Finding the biaxial strain in the (010) plane that gives WMo (Cmmm) the wanted Fermi velocity

For WMo (Cmmm), we search for the biaxial strain in the (010) plane that gives a Fermi velocity of 7.91 ×10⁵ m/s, with a tolerance of 0.02 ×10⁵ m/s. The calculations use LDA in VASP 6.6.1. The available settings are 0, +1.5, +3 and +4.5 %. Nothing in between can be computed.

We start at 0 % and get 8.13 ×10⁵ m/s.

The first run used the setting at one end of the range, and its result was already too high. That leaves only the settings on one side, so the next run uses +3 %, which gives 7.90 ×10⁵ m/s. That falls within the tolerance, so the search is finished.